# The minimum direct gap of crystals of three elements: a search for a given value

To find a crystal among 14 crystals of three elements with a minimum direct gap of 2.47 eV, within 0.10 eV, the candidates were calculated one by one with LDA, using Quantum ESPRESSO 7.5.

The table below lists the volume per atom of the candidates, as obtained in earlier calculations.

| candidate | structure | volume per atom (Å³) |
|---|---|---|
| LiZnSb | P6_3mc | 18.958 |
| MgZn2O3 | Cmc2_1 | 11.399 |
| Al2InSb3 | Imm2 | 29.983 |
| ScBO3 | R-3c | 9.650 |
| YAlN2 | R-3m | 11.048 |
| Li2GeN2 | I4/mmm | 13.620 |
| RbTaO3 | cubic perovskite | 12.744 |
| HfGeO4 | Cmmm | 10.722 |
| HfGeO4 | I4_1/a | 10.014 |
| CaSnO2 | P4mm | 16.506 |
| WMoS4 | P-6m2 | 17.007 |
| KLaO2 | R-3m | 17.526 |
| Al3InN4 | Pm-3m | 9.383 |
| CdTiO3 | R-3 | 11.356 |

For crystals of three elements, a larger volume per atom had mostly coincided with a smaller minimum direct gap in earlier results, so candidates were selected with this in mind.

The calculation for CdTiO3, the first candidate, gave 3.15 eV. As the result lay above the target, Li2GeN2 was taken next for its larger volume per atom of 13.620 Å³, and it gave 2.15 eV. The last two results, joined by a straight line, pointed to a volume per atom of about 12.896 Å³. The nearest remaining candidate, RbTaO3 with 12.744 Å³, gave 2.49 eV. This crystal met the target within the tolerance, which concluded the search after three runs.